## The thickness of a film with (110) faces required for a given band gap of BaSrO2 (P4/mmm)

This entry determines the thickness of a film with (110) faces at which BaSrO2 (P4/mmm) attains a band gap of 1.94 eV, within a tolerance of 0.01 eV. The calculations use PBE and were run in GPAW. The available settings are restricted to 5.4, 8.2, 10.9 and 13.6 Å, and no intermediate values can be computed.

The search begins at 13.6 Å, where the value obtained is 1.97 eV. The first run used a setting at one end of the available range, and its result was too high. Only settings on one side therefore remain, and the next run uses 10.9 Å, which gives 1.94 eV. The deviation from the target is within the tolerance, and the search ends here.